## Mean nearest-neighbour distance of Ti2N (I4_1/amd) as a function of pressure

At which pressure does the mean nearest-neighbour distance of Ti2N (I4_1/amd) reach 2.0148 Å, within 0.0008 Å? We answer this with calculations using PBEsol in VASP 6.6.1. Runs can be done at 0, 2.5, 5 and 7.5 GPa, and at no other setting.

At 2.5 GPa, the first run gives 2.0257 Å. The next run uses 7.5 GPa and gives 2.0153 Å. This choice follows from two facts: the value so far is too high, and pressure usually brings the atoms closer together. The result meets the target of 2.0148 Å within the tolerance. The search stops here.